Finding a crystal with the required bulk modulus among crystals that contain phosphorus

We seek, among 14 crystals that contain phosphorus, one with a bulk modulus of 239.98 GPa (tolerance 5.00 GPa). Candidates are calculated one by one with SevenNet-l3i5 in SevenNet 0.13.0.

The following table lists the volume per atom for each candidate, taken from earlier calculations.

```
candidate,structure,volume per atom (Å³)
In2PF,P4/nmm,22.03
HfTiSbP,P-6m2,19.47
ZrNiP,P-62m,14.47
Al5In2P7,I-4m2,22.35
AlGa2In2P5,Cm,22.91
Zn2PCl,P-6m2,21.36
BaFe2AsP,I4mm,19.09
MgZnPI,Pm,28.24
Nb4As3P,C2,17.46
In3SbAsP,P3m1,30.87
W6P5N,P-62m,13.47
In2SbP,R-3m,25.05
Al5GaAs5P,P3m1,18.38
Al2GaInSbP3,P1,24.38
```

Earlier results suggest that, for crystals that contain phosphorus, a larger volume per atom usually comes with a lower bulk modulus, so we choose accordingly.

Candidate 1 is ZrNiP, with a bulk modulus of 175.95 GPa. Too low. We therefore take W6P5N, whose volume per atom is smaller (13.47 Å³), and obtain 238.14 GPa. We have found the crystal matching 239.98 GPa, after two runs.